The question addressed here is which pressure gives Mg3ZnO4 (Pm-3m) a band gap of 2.91 eV, with a tolerance of 0.03 eV. The answer is obtained from LDA calculations in the unnamed plane-wave code. Runs can be carried out at 0, 5, 10, 15 and 20 GPa only.

The first run, at 0 GPa, gives 2.46 eV. At the extreme setting used first, the computed value is too low. The remaining settings lie on a single side, and 10 GPa is taken next. It gives 2.76 eV. On a linear estimate from the last two runs, the target lies near 15.0 GPa. The closest setting available is 15 GPa, and the result there is 2.89 eV. This result is within the tolerance, and the search ends after three runs.